Target elastic constant C44 in crystals of space group R-3

Which of 12 crystals of space group R-3 has an elastic constant C44 of 26.77 GPa, within 3.00 GPa? The elastic constant C44 is calculated with PET-MAD-S 1.6 in UPET 0.3.1, one candidate at a time.

Earlier calculations give the volume per atom for each candidate. The values are listed below.

```json
[
  {"candidate": "Li2MoGeSe6", "volume per atom (Å³)": 20.22},
  {"candidate": "MgGeO3", "volume per atom (Å³)": 9.71},
  {"candidate": "PdSnH6", "volume per atom (Å³)": 11.44},
  {"candidate": "GaInS3", "volume per atom (Å³)": 20.15},
  {"candidate": "LiBiCl6", "volume per atom (Å³)": 25.36},
  {"candidate": "CuAuSn2", "volume per atom (Å³)": 20.88},
  {"candidate": "GaInF6", "volume per atom (Å³)": 12.87},
  {"candidate": "LiBiBr6", "volume per atom (Å³)": 30.01},
  {"candidate": "ZnGeO3", "volume per atom (Å³)": 9.86},
  {"candidate": "Al6Ru", "volume per atom (Å³)": 14.57},
  {"candidate": "ZnSnO3", "volume per atom (Å³)": 11.40},
  {"candidate": "LiBiF6", "volume per atom (Å³)": 13.17}
]
```

We rely on a trend seen in crystals of space group R-3. There, the elastic constant C44 is mostly lower when the volume per atom is larger. The trend applies only to crystals of space group R-3.

We start with LiBiBr6, which gives 2.77 GPa. Since the result is too low, the next choice is CuAuSn2, with a smaller volume per atom of 20.88 Å³. The calculation gives 28.42 GPa. This is within the tolerance. The search is complete.